## Finding the right density of states near the Fermi level among crystals that contain scandium

The task: among 12 crystals that contain scandium, find one whose density of states near the Fermi level is 0.47 states/eV per atom, within 0.04 states/eV per atom. We run LDA in VASP 6.6.1 for one crystal at a time.

The table below gives the known mean atomic mass of each candidate.

| candidate | mean atomic mass (u) |
|---|---|
| La2ScMo (Pmm2) | 104.7 |
| ScZrInCo2 (Cmmm) | 73.8 |
| Lu2ScNb (Pmm2) | 122.0 |
| ScSe (rock salt) | 62.0 |
| Sc2Ni2Sn (P4/mbm) | 65.2 |
| ScTi6Nb (P-6m2) | 53.1 |
| Ca2ScRuO6 (Fm-3m) | 32.2 |
| La2ScTa (Pmm2) | 125.9 |
| Sc5P2N3 (R-3m) | 32.9 |
| ScZr2C3 (I4/mmm) | 43.9 |
| ScIn3 (Cu3Au type) | 97.4 |
| Sc3CuO (Pm-3m) | 42.9 |

Among crystals that contain scandium, a higher mean atomic mass mostly goes with a higher density of states near the Fermi level, according to earlier results. That helps us pick the next candidate.

The first candidate is Sc3CuO. Its density of states near the Fermi level comes out as 0.97 states/eV per atom.

This is too high, so we go to a crystal with a lower mean atomic mass. That is Ca2ScRuO6, with 32.2 u. Its result is 0.51 states/eV per atom.

This is the crystal we were looking for.